To find which of 11 crystals of space group P2_1/m has a formation energy of -0.61 eV/atom within 0.05 eV/atom, we run PBE+D3(BJ) calculations in GPAW 26.7.0, one candidate at a time.

The mean nearest-neighbour distance of every candidate is already known from earlier calculations. The table below collects these values.

```
candidate,mean nearest-neighbour distance (Å)
WMoTe4,2.732
ScSbTe2Se,2.769
NbMoSe4,2.563
HfS3,2.342
BiSbSe2I2,2.866
HfTiN2Cl2,2.190
MoTe2,2.722
Sn2SeS3,2.604
TiS3,2.255
ZrS3,2.342
In2SeS,2.617
```

Looking at earlier results for crystals of space group P2_1/m, a larger mean nearest-neighbour distance usually comes with a higher formation energy. The search makes use of this. The first candidate is WMoTe4, with a formation energy of -0.18 eV/atom. Too high, so a smaller mean nearest-neighbour distance is called for. The next choice is Sn2SeS3, at 2.604 Å, and it yields -0.51 eV/atom. A straight line through the last two results puts the target at a mean nearest-neighbour distance of about 2.565 Å. Of the remaining candidates, NbMoSe4 (2.563 Å) comes closest, and it gives -0.69 eV/atom. Where does this leave the search? Judging by the results and the rule used to choose candidates, the wanted mean nearest-neighbour distance lies between 2.563 Å and 2.604 Å. None of the remaining candidates sits in that window, so the search ends after three runs. The best we found was -0.69 eV/atom for NbMoSe4.